The aim was to find the strain along [001] under uniaxial stress at which the volume per atom of LuYSi2O7 (C2) reached 12.828 Å³, within 0.006 Å³. Calculations with r2SCAN in VASP were used. Runs were possible only at -1.6, -0.8, 0, +0.8 and +1.6 %.

The first run, at 0 %, gave 12.816 Å³. It is known that stretching a crystal usually gives it more volume. Because the current value was too low, +1.6 % was chosen next. It gave 12.881 Å³. Results at 0 % and +1.6 % lay above and below the target, so +0.8 % was chosen next, giving 12.848 Å³. No setting met the tolerance. The target of 12.828 Å³ lay between the results for 0 % and +0.8 %, two neighbouring settings, but neither result came within the tolerance. The closest was 0 %, at 12.816 Å³. A linear interpolation between the two results reached the target at about +0.30 %.